We run VASP with PBEsol at several values of the share of Sb replaced by Bi until the volume per atom of MgAgSb (half-Heusler) lies within 0.1 Å³ of 23.0 Å³. Runs are possible only at 0, 25, 50, 75 and 100 %, and the search therefore stays within this set.

Starting at 100 %, we find 24.3 Å³.

The value from the first run is too high. That run used an extreme setting, so the search moves to the one side left open and tries 75 %. The result is 23.9 Å³.

A straight line through the two latest runs points to about 19 %. The closest available setting, 25 %, returns 23.0 Å³.

This lies within the tolerance, and the search ends after three runs.

The table that follows gives the complete list of runs, ordered as we perform them.

| share replaced (%) | volume per atom (Å³) |
|---|---|
| 100 | 24.3 |
| 75 | 23.9 |
| 25 | 23.0 |